The aim was to find the share of Sn replaced by C at which the volume per atom of Sn (diamond) reached 5.2 Å³, within 1.0 Å³. This was done with vdW-DF-cx calculations in VASP 6.6.1. Runs could be performed only at 0, 12.5, 50, 87.5 and 100 %.

At 12.5 %, the first run gave 29.7 Å³.

The value lay above the target, but one run did not indicate the direction of change. A second run at 0 % gave 35.3 Å³.

Drawing a straight line through the last two results placed the target near 67 %. The closest setting available was 50 %, and it gave 16.2 Å³.

A linear estimate from the last two runs put the target at about 79 %, so the next run was made at the nearest available setting, 87.5 %. It gave 8.1 Å³.

That step moved towards the target without reaching it, and a run further on, at 100 %, gave 5.7 Å³.

The search was therefore finished, having reached 5.2 Å³ within the tolerance.